# Finding the biaxial strain in the (001) plane that gives KTaO3 (cubic perovskite) a chosen density

The aim is to find the biaxial strain in the (001) plane at which KTaO3 (cubic perovskite) has a density of 6.929 g/cm³, within 0.020 g/cm³. Each run is a PBEsol calculation in Quantum ESPRESSO 7.5. A run can be set up at -1.6, -0.8, 0, +0.8 and +1.6 %, but not at any other setting.

Starting at 0 %, the calculation gives 7.024 g/cm³. The current result is too high, and stretching a crystal usually lowers its density. The search therefore continues with +1.6 %, which gives 6.840 g/cm³. A straight line through the last two runs reaches the target at about +0.83 %. The nearest available setting is +0.8 %, which gives 6.931 g/cm³. This is within the tolerance, and the search ends after three runs.